Choosing the share of Ag replaced by Cu that gives Ag4SO (P-43m) a wanted volume per atom

At which share of Ag replaced by Cu does the volume per atom of Ag4SO (P-43m) come to 20.7 Å³, within 0.3 Å³? This is answered with calculations in the unnamed plane-wave code, using PBE. The available settings are limited to 0, 25, 50, 75 and 100 %.

At 75 %, the first run gives 17.2 Å³.

This value is too low. One run does not show which way to go. A second run is therefore made at 25 %. It gives 20.6 Å³.

The result falls inside the tolerance. The search is complete.